Using Quantum ESPRESSO with PBEsol, several runs were made to find the pressure at which GaAl3N4 (Pm-3m) has a lattice parameter a of 4.022 Å, allowing a difference of 0.004 Å. Calculations can only be carried out at the following settings: 0, 4, 8 and 16 GPa.

The first run, at 0 GPa, gives 4.098 Å.

At this stage the value is too high. Since pressure usually shortens the lattice parameters, the search moved to 4 GPa, and the calculation there gave 4.077 Å.

A linear estimate from the last two runs gives about 14.5 GPa. The next run is therefore made at 16 GPa, the nearest available setting, and gives 4.022 Å.

Since this lies within the tolerance, no further runs are needed.